Among 11 crystals of space group P3m1 I want to find one with a band gap of 1.373 eV, within 0.060 eV. The band gap is computed with PBEsol in FLEUR MaX-R8.1 for one candidate after another. The geometries used here come from an earlier relaxation with LDA, which is a different method. Each candidate comes with a known mean atomic mass, given in this table.

| candidate | mean atomic mass (u) |
|---|---|
| InCoCu | 79 |
| GaIn2SbAs2 | 95 |
| Cd2TeSe | 108 |
| Mg2ZnCdO4 | 36 |
| TaNbVN3 | 61 |
| GaBSbP | 58 |
| Hg2TeSe | 152 |
| MgZnO2 | 30 |
| AlGa2P3 | 43 |
| ZrNbN2 | 53 |
| Zn2TeSe | 84 |

Earlier results for crystals of space group P3m1 show that those with a higher mean atomic mass mostly have a smaller band gap. I use this to guide my choice.

The first candidate is Hg2TeSe. It gives 0.000 eV. The result is too low. The next candidate should have a lower mean atomic mass, so I take InCoCu, with 79 u, and obtain 0.000 eV. That is too low, so I turn to a crystal with a lower mean atomic mass: MgZnO2, at 30 u. It gives 1.795 eV. A straight line through the last two results puts the target at a mean atomic mass of about 42 u. Of the crystals left, AlGa2P3 comes nearest, at 43 u, and it gives 1.409 eV. The result lies within the tolerance of the target, which makes this the crystal I wanted.